For Cu (fcc), runs with PBEsol in GPAW were used to locate the share of Cu replaced by Pt that gives a bulk modulus of 195.0 GPa ± 6.0 GPa. Results exist for the settings 0, 25, 50, 75 and 100 % only. Intermediate settings were not computed.

A first calculation at 75 % gives 255.9 GPa. Being too high, the result calls for a second run. With no direction known from one run, 50 % is chosen, giving 222.3 GPa. A straight line through the last two runs reaches the target at about 30 %. The nearest available setting is 25 %, which gives 194.3 GPa. As the result falls within the tolerance, the search is complete.